At which biaxial strain in the (001) plane does the mean nearest-neighbour distance of Li2O (antifluorite) equal 1.9962 Å, within 0.0010 Å? Rigid-ion Morse calculations in LAMMPS are used to answer this. Runs are available at -2, -1, 0, +1 and +2 % and at no intermediate or further settings.

Starting at 0 %, the calculated value is 2.0020 Å. So far the result is too high. From physics, stretching a crystal usually moves its atoms apart. Accordingly, -2 % was run next, and it gave 1.9904 Å.

The straight line through the two most recent results crosses the target at about -1.0 %. At -1 %, the nearest setting available, the result is 1.9961 Å. This meets the target within the tolerance. The search stops here, with three runs made in total.